We search 13 crystals that contain aluminium for a net spin moment per atom of 0.17 μB, within 0.02 μB, calculating one candidate at a time with PBEsol in FLEUR. We already know the density of states near the Fermi level of each candidate from previous calculations. The values are as follows.

```
candidate,DOS within 0.2 eV of the Fermi level (states/eV per atom)
AlCoCuRh (F-43m),1.03
AlCoCu4Ag2 (Pmm2),0.71
CeAlSn (I4_1md),2.39
AlCoO3 (cubic perovskite),0.73
AlCo3 (Cu3Au type),1.59
AlGaNi6 (P4/mmm),0.89
CrAl8Mo (C2/m),0.42
Al2CoNi (R3m),1.04
MnAl2Ir (P4/mmm),0.52
AlCoCu (Imma),0.59
AlNi6Au (P4/mmm),1.20
ErAl3 (Cu3Au type),3.99
Al4CoNiRh2 (P4/mmm),0.52
```

For crystals that contain aluminium, earlier results link a higher density of states near the Fermi level to a larger net spin moment per atom in most cases. We let this steer the search.

We start with CrAl8Mo, whose net spin moment per atom comes out at 0.06 μB. The result falls short, so we pick AlGaNi6, whose density of states near the Fermi level is higher at 0.89 states/eV per atom. We obtain 0.18 μB. The result lies within the tolerance of the target, which makes this the crystal we seek.